# Finding the biaxial strain in the (0001) plane at which GaN (wurtzite) reaches a given volume per atom

In this exercise we look for the biaxial strain in the (0001) plane at which GaN (wurtzite) has a volume per atom of 11.55 Å³, within 0.04 Å³. The calculations are done with PET-OMat-S in UPET. The setting cannot be varied freely here, because results can be obtained at -2, -1, 0, +1 and +2 % and at no other values.

The first run, at 0 %, gives 11.76 Å³. So far the value is too high. Since stretching a crystal usually gives it more volume, the next setting should lie on the side that corrects this, and we therefore try -2 %, which gives 11.38 Å³. From a linear estimate through the last two runs, the target should lie near -1.1 %. The closest setting on offer is -1 %, which gives 11.57 Å³. The result is within the tolerance of the target, so we stop here, having made three runs.